The task is to identify which of 14 crystals that contain hafnium has a formation energy of -3.0980 eV/atom within 0.1000 eV/atom. Candidates are calculated one after another with PBEsol, using VASP.

For each candidate, the mean nearest-neighbour distance has been obtained in earlier calculations. These values are collected in the table below.

| candidate | structure | mean nearest-neighbour distance (Å) |
|---|---|---|
| Zr3HfN4 | C2/m | 2.248 |
| Y2ZrHfO7 | Cm | 2.013 |
| HfTiCO | P4/mmm | 2.186 |
| HfSi3Ge3C | Pmm2 | 2.177 |
| HfTi5Ge4 | P4/m | 2.589 |
| HfNbO4 | Pc | 2.054 |
| ZrHf2CN | R3m | 2.225 |
| ZrHf2TiN4 | Cmmm | 2.197 |
| Ca2HfPbO6 | I4/m | 2.137 |
| Hf2GePbO6 | P4/mmm | 2.200 |
| Hf5As5O2 | C2/m | 2.379 |
| HfSiGe2O8 | P3m1 | 1.696 |
| Hf3Nb2Al3 | P6_3/mcm | 2.756 |
| HfVO4 | P-42_1m | 1.935 |

The choice of the next candidate was guided by earlier results for crystals that contain hafnium, according to which the formation energy mostly rises with the mean nearest-neighbour distance. Starting with HfTi5Ge4, a value of -0.7203 eV/atom is obtained. This result is too high, so a crystal with a smaller mean nearest-neighbour distance is taken next: Y2ZrHfO7, with a mean nearest-neighbour distance of 2.013 Å. It gives -3.5632 eV/atom. Based on a straight line through the last two values, the target lies at a mean nearest-neighbour distance of approximately 2.107 Å. The closest candidate not yet calculated is Ca2HfPbO6, at 2.137 Å, and its result is -2.5908 eV/atom. Assuming a linear relation between the last two points, the target corresponds to a mean nearest-neighbour distance of roughly 2.072 Å. Among the candidates left, HfNbO4 is closest at 2.054 Å, and it yields -3.0918 eV/atom. This crystal is thus the one sought, and no further candidates were calculated. In total, four runs were made.